# Determination of the biaxial strain in the (010) plane that gives Pt3IrSi4 (Pm) a specified strain normal to the plane

The question considered here is the biaxial strain in the (010) plane at which Pt3IrSi4 (Pm) attains a strain normal to the plane of -1.3 %, with a tolerance of 0.2 %. Calculations with PET-MAD-S 1.6, carried out in UPET 0.3.1, are used to answer it. Calculations are available only at -2.4, -1.2, +1.2 and +2.4 %.

Initially, a run is made at -1.2 %. It returns 1.2 %. Because a crystal that is stretched in a plane usually gets thinner across it, a value that is too high points to +1.2 % as the next setting. This run gives -1.2 %. This lies within the tolerance, and no further runs are required.